Problem: which of 11 crystals of space group Amm2 has a mean nearest-neighbour distance of 2.4622 Å, to within 0.0400 Å? We calculate the mean nearest-neighbour distance with PBE in GPAW, one candidate at a time. The mean atomic mass is already known for every candidate and is listed below.

```
candidate      mean atomic mass (u)
In4SbAs2P                     95.23
ZrSiGe2                       66.14
GaInTeSe                      97.78
MgCoSn2H6                     32.67
CaZrGa2Pb2                   114.19
Hf3P2Se2S                     98.43
Ag4SeS                        90.42
Sc3ZrHf2FeTe2                 99.35
Ta2SiGe3                     101.31
NbMnB2                        42.37
YCoC2                         42.97
```

Among crystals of space group Amm2, a higher mean atomic mass has so far mostly gone with a larger mean nearest-neighbour distance. This guides the choice of the next candidate.

The first calculation, for Hf3P2Se2S, gives 2.5930 Å. That is too high, so the next candidate has a lower mean atomic mass: Ag4SeS, with 90.42 u. It gives 2.4846 Å. The search ends here, since this is the crystal we wanted.